Calculations with vdW-DF-cx in SIESTA are run on 8 crystals with the cubic perovskite structure that contain oxygen in turn. The aim is a band gap of 1.305 eV. The tolerance is 0.100 eV. Earlier calculations provide the starting data. The table lists the formation energy for each candidate.

\begin{tabular}{lr}
\hline
candidate & formation energy (eV/atom) \\
\hline
CsNbO3 & -2.6060 \\
LaAuO3 & -1.5709 \\
LaGaO3 & -2.8823 \\
BaSnO3 & -2.5008 \\
PbZrO3 & -2.6842 \\
LaAgO3 & -1.7288 \\
HfPbO3 & -2.7565 \\
LaCuO3 & -2.2430 \\
\hline
\end{tabular}

Earlier results cover crystals with the cubic perovskite structure that contain oxygen. They show that a higher formation energy mostly comes with a smaller band gap. The workflow uses this to pick candidates.

The search begins with PbZrO3, which gives a band gap of 2.303 eV. The value is too high. LaCuO3 is calculated next, because its formation energy of -2.2430 eV/atom is higher. The result is 0.000 eV. From the two latest results, a linear estimate puts the target at a formation energy of -2.4930 eV/atom. The next candidate is BaSnO3, whose formation energy is -2.5008 eV/atom. The calculation gives 0.210 eV. The value is too low. CsNbO3 is calculated next, because its formation energy of -2.6060 eV/atom is lower. The result is 1.261 eV. This crystal is the one that was looked for. The search ends here.